### Search among single layers for a given electron affinity

Which of 11 single layers has an electron affinity of 5.697 eV, within 0.070 eV? The electron affinity is calculated with LDA in VASP 6.6.1, one candidate at a time. Before these calculations, each structure was relaxed with PBEsol.

Earlier calculations give the following band gap for the candidates.

```json
[
  {"candidate": "MoTeSe", "band gap (eV)": 1.36},
  {"candidate": "RhSbS4", "band gap (eV)": 0.20},
  {"candidate": "Hf2TiSnS8", "band gap (eV)": 0.43},
  {"candidate": "Zr3HfSe6S2", "band gap (eV)": 0.32},
  {"candidate": "TaRhS4", "band gap (eV)": 0.32},
  {"candidate": "LiSbBr4", "band gap (eV)": 1.94},
  {"candidate": "BiCl3", "band gap (eV)": 3.29},
  {"candidate": "AsCl3", "band gap (eV)": 2.92},
  {"candidate": "Bi2S3", "band gap (eV)": 1.39},
  {"candidate": "GaTe", "band gap (eV)": 1.38},
  {"candidate": "CuSbBr4", "band gap (eV)": 0.57}
]
```

Earlier results for single layers show that those with a larger band gap mostly have a smaller electron affinity. This guides the choice here.

1. Calculated first, Bi2S3 has an electron affinity of 4.690 eV.
2. Below the target. A smaller band gap is tried with RhSbS4 (0.20 eV), which gives 5.710 eV.

With this result the search is complete: this crystal meets 5.697 eV.